## Finding the biaxial strain in the (001) plane that gives Sc5InN6 (P2/m) a wanted band gap

For Sc5InN6 (P2/m), we look for the biaxial strain in the (001) plane that brings the band gap to 0.54 eV, within 0.01 eV. Each setting is calculated with PBE, using the unnamed code. The available settings are 0, +0.8, +1.6 and +2.4 %. Runs at other values are not possible.

We start at 0 % and obtain 0.56 eV. First run: extreme setting, value too high. Only the settings on one side remain, so +0.8 % comes next. Result: 0.54 eV. That is close enough to the target 0.54 eV, and the search ends after two runs.